Finding the strain along [110] under uniaxial stress at which Ba2TaFeO6 (P4/mmm) reaches a set volume per atom

For Ba2TaFeO6 (P4/mmm), find the strain along [110] under uniaxial stress at which the volume per atom comes to 13.560 Å³ within 0.010 Å³. Each run is a calculation with r2SCAN in GPAW. At settings other than -4.5, -3, -1.5 and 0 %, no runs are possible.

Run one is made at −3 % and gives 13.406 Å³.

Here the value is too low. It is known that stretching a crystal usually gives it more volume, so 0 % is chosen next. The run gives 13.561 Å³.

Since this lies within the tolerance of the target value, no further runs are needed.